We search among 11 silicon vacancies for a crystal with a defect formation energy of 2.488 eV, within 0.200 eV. We calculate the defect formation energy for one candidate at a time with MACE-MPA-0 in MACE.

The table below gives the outward shift of the neighbours of every candidate from earlier calculations.

| candidate | crystal structure | defect | mean outward shift of neighbours (Å) |
|---|---|---|---|
| Si | diamond | Si vacancy, cell of 53 atoms | -0.249 |
| SiC | zinc blende | Si vacancy, cell of 31 atoms | 0.205 |
| MgSiN2 | Pna2_1 | Si vacancy, cell of 31 atoms | 0.148 |
| HfTi3Be4Si4 | P2/m | Si vacancy (site 2 of 2), cell of 23 atoms | -0.201 |
| SiGe3 | P-4m2 | Si vacancy, cell of 31 atoms | -0.287 |
| Ni2Pt2Si3Ge | Pm | Si vacancy (next to 2 Ni, 4 Pt and 2 Si), cell of 31 atoms | -0.012 |
| W3Si4Ge2 | Fmm2 | Si vacancy (next to 5 Si and 5 W), cell of 26 atoms | 0.005 |
| W3MoSi7Ge | Cm | Si vacancy (site 7 of 7), cell of 35 atoms | -0.018 |
| Si10Ge12SnPb | P1 | Si vacancy (site 5 of 10), cell of 23 atoms | -0.349 |
| Si7C | Amm2 | Si vacancy (site 5 of 5), cell of 31 atoms | -0.484 |
| Ta3Si4Ge2 | C2 | Si vacancy (next to 5 Si and 5 Ta), cell of 26 atoms | -0.016 |

Among silicon vacancies, earlier results indicate that the outward shift of the neighbours and the defect formation energy mostly rise together, with a larger outward shift of the neighbours pointing to a higher defect formation energy. This guides the search.

For the Si vacancy in MgSiN2, the first candidate, the calculation gives 12.005 eV. Since the result is too high, the next candidate has a smaller outward shift of the neighbours. The Si vacancy in Si10Ge12SnPb (-0.349 Å) gives 1.494 eV. A linear estimate from the last two results places the target near an outward shift of the neighbours of -0.302 Å. The nearest remaining candidate, the Si vacancy in SiGe3 with -0.287 Å, yields 1.908 eV. From a straight line through the two most recent results, the target corresponds to an outward shift of the neighbours of about -0.200 Å. The closest remaining crystal is the Si vacancy in HfTi3Be4Si4 (-0.201 Å), with a result of 2.549 eV. This crystal fulfils the criterion, which concludes the search.